**Effect of biaxial strain in the (001) plane on the strain normal to the plane of HfTiSi2O8 (I-4m2)**

The target is a strain normal to the plane of 1.854 % for HfTiSi2O8 (I-4m2), within 0.200 %. To find the biaxial strain in the (001) plane that gives it, runs with PBE in VASP were made. Runs are restricted to -2.4, -1.2, +1.2 and +2.4 %, and no intermediate settings can be computed.

The first run, at −1.2 %, gives 0.898 %. It is known that a crystal that is stretched in a plane usually gets thinner across it. As the current value is too low, the next setting is −2.4 %, and it gives 1.932 %.

The target of 1.854 % is met within the tolerance, and no further runs are needed. About −2.31 % would give exactly 1.854 %, interpolating between the runs.